The biaxial strain in the (0001) plane at which Li2TaNbO6 (R3) reaches a target mean nearest-neighbour distance

At which biaxial strain in the (0001) plane does the mean nearest-neighbour distance of Li2TaNbO6 (R3) come to 1.936 Å, within 0.001 Å? Calculations with LDA, run in SIESTA 5.4.2, are used to find out. The settings open to calculation are limited to -1.6, -0.8, 0, +0.8 and +1.6 %.

Starting at -0.8 %, the result is 1.916 Å.

At this stage the result is too low. It is known that stretching a crystal usually moves its atoms apart, so the search moved to 0 %, which gave 1.922 Å.

A linear estimate from the last two runs puts the target at roughly +1.87 %. The closest setting available is +1.6 %, and it gives 1.936 Å.

This lies within the tolerance, so the search ends here.

For reference, the runs are summarised here in the sequence in which they were made.

| strain (%) | mean nearest-neighbour distance (Å) |
|---|---|
| -0.8 | 1.916 |
| 0 | 1.922 |
| 1.6 | 1.936 |